**Matching a wanted change in volume per atom within yttrium-doped crystals**

Among 13 yttrium-doped crystals, one with a change in volume per atom of 0.989 %, within 0.100 %, is sought. Calculations use PBEsol in the unnamed plane-wave code, for one candidate at a time.

For each candidate, the distance to the site's neighbours is known from earlier work. The table collects these results.

```
candidate,crystal structure,defect,mean distance to neighbours (Å)
Mg2Zn3CdO6,Cm,"Y-doped, cell of 36 atoms",2.13
La,fcc,"Y-doped, cell of 36 atoms",3.63
ZrHf3O8,P-42m,"Y-doped, cell of 48 atoms",2.24
Zr3HfO8,I-42m,"Y-doped, cell of 48 atoms",2.24
BaBiO3,C2/m,"Y-doped, cell of 30 atoms",2.27
Ru,hcp,"Y-doped, cell of 36 atoms",2.76
BaZrO3,I4/mcm,"Y-doped, cell of 40 atoms",2.20
SrHfP2,R-3m,"Y-doped, cell of 28 atoms",2.86
SrSiO3,cubic perovskite,"Y-doped, cell of 40 atoms",2.53
ScS,rock salt,"Y-doped, cell of 54 atoms",2.66
La2Ti2O7,Cmc2_1,"Y-doped, cell of 44 atoms",2.67
Hf3TiO8,P-43m,"Y-doped, cell of 48 atoms",2.11
LiZrAlPd,F-43m,"Y-doped, cell of 32 atoms",2.79
```

In earlier results for yttrium-doped crystals, the distance to the site's neighbours and the change in volume per atom mostly move in opposite directions. A larger distance to the site's neighbours thus points to a smaller change in volume per atom. This guides the choice. We start with Y-doped BaBiO3. The calculated change in volume per atom is -0.771 %. Since the result is too low, Y-doped Hf3TiO8 comes next. Its distance to the site's neighbours of 2.11 Å is smaller. The calculation gives 1.716 %. By a straight line through the last two results, the target needs a distance to the site's neighbours of about 2.16 Å. We pick Y-doped Mg2Zn3CdO6, whose distance to the site's neighbours of 2.13 Å is closest. It gives 3.008 %. Y-doped Mg2Zn3CdO6 does not follow the rule of thumb. Its result is further from the target. Other factors besides the distance to the site's neighbours must matter. We go on. Since the result is too high, Y-doped ZrHf3O8 comes next. Its distance to the site's neighbours of 2.24 Å is larger. The calculation gives 0.909 %. The crystal matches the target within the tolerance. The search ends.